Target for Ti2Ta2Nb2C3 (C2/m): a density of 9.08 g/cm³, within 0.01 g/cm³. I change the biaxial strain in the (001) plane and calculate each setting with rev-vdW-DF2 in CP2K 2026.2. The settings open to me are -0.75, 0, +0.75 and +1.5 %, and nothing else.

Run 1 at −0.75 %: 9.24 g/cm³. Result is too high. From physics, stretching a crystal usually lowers its density. Next I ran +0.75 %, and it gave 9.08 g/cm³. Close enough to 9.08 g/cm³. Search done.